**Finding the biaxial strain in the (010) plane that gives AlGa3As3P (Cm) a chosen minimum direct gap**

The question: at which biaxial strain in the (010) plane does the minimum direct gap of AlGa3As3P (Cm) reach 0.901 eV, within 0.020 eV? Calculations with PBEsol in Quantum ESPRESSO answer it. Only the settings 0, +0.8, +1.6 and +2.4 % are open to us.

The first run, at +1.6 %, gives 0.656 eV. This value is too low. One run does not show which way to go. So a second run is made at +2.4 %, and it gives 0.518 eV.

The last two runs define a straight line. That line hits the target at roughly +0.18 %. The run at 0 %, the nearest setting, gives 0.899 eV. The result is close enough to 0.901 eV. The search is complete after three runs.

Below, each run appears once, in the order in which it was made.

```
strain (%)  minimum direct gap (eV)
1.6                           0.656
2.4                           0.518
0                             0.899
```